This search identifies, among 13 films that contain sulfur, a crystal whose electron affinity equals 4.46 eV within 0.06 eV, calculating one candidate at a time (PBE+D3(BJ), GPAW 26.7.0). Geometries come from an earlier relaxation with PBEsol.

Earlier calculations give the band gap of each candidate:

| candidate | crystal structure | film | band gap (eV) |
|---|---|---|---|
| NaBiS2(11-20) | R-3m | 6.0 Å | 0.5 |
| Cd2SeS(11-20) | R3m | 4.2 Å | 2.2 |
| MgCdTeS(11-20) | P3m1 | 8.6 Å | 2.0 |
| Na4Ag2S3(111) | – | 11 Å, Ag at the surface | 0.8 |
| Zn2CdSe2S(11-20) | P3m1 | 10.1 Å | 1.7 |
| MgHg2SeS2(11-20) | P3m1 | 8.4 Å | 1.3 |
| ZnS(10-10) | wurtzite | 13.1 Å | 2.3 |
| Cd4Se3S(10-10) | – | 15 Å, S at the surface | 1.2 |
| C5S2O8(0001) | – | 8 Å, S at the surface | 2.5 |
| Zn3Se2S(100) | Cmc2_1 | 5.9 Å | 2.6 |
| Si2SO3(0001) | – | 7 Å, S at the surface | 2.9 |
| LuCuS2(11-20) | P3m1 | 7.6 Å | 1.7 |
| Na2CdSnS4(001) | I-42m | 9.9 Å | 0.4 |

For films that contain sulfur, earlier results link a larger band gap mostly to a smaller electron affinity. This guides the selection.

We start with ZnS(10-10), whose electron affinity comes out as 3.64 eV.

To raise the result, the next candidate has a smaller band gap: MgHg2SeS2(11-20) at 1.3 eV, yielding 4.43 eV.

The search stops here: this is the crystal sought.